At which share of Zn replaced by Cd does the lattice parameter a of LiZnP (half-Heusler) reach 6.133 Å, within 0.020 Å? This is determined here through PBE calculations in VASP. The runs were restricted to 0, 25, 50, 75 and 100 %, and no other settings can be evaluated.

Starting at 0 %, the value obtained is 5.749 Å. An extreme setting was used for the first run, and the resulting value fell short of the target. The remaining settings all lie on one side of it. Of these, 50 % came next and gave 5.943 Å. A linear estimate from the last two results places the target near 99 %. At 100 %, the closest setting available, the value is 6.132 Å. This lies within the tolerance, and the search ends here.

The table below lists all runs described above, in the order in which they were carried out.

```
share replaced (%),a (Å)
0,5.749
50,5.943
100,6.132
```